# Biaxial strain in the (001) plane as a route to a target density in LaYAl2O6 (I-42m)

Calculations with PBEsol in Quantum ESPRESSO are used to find the biaxial strain in the (001) plane at which LaYAl2O6 (I-42m) has a density of 6.10 g/cm³. A deviation of up to 0.01 g/cm³ is accepted. The available settings are -3.6, -2.4, -1.2 and 0 %, and no others can be run.

The first setting is 0 %, and it gives 6.00 g/cm³. So far the result is too low. It is known that stretching a crystal usually lowers its density. This points to -2.4 % as the next setting, which gives 6.19 g/cm³. A straight line through the last two runs reaches the target at about -1.3 %. The nearest available setting is -1.2 %, which gives 6.10 g/cm³. This is within the tolerance. The search is complete.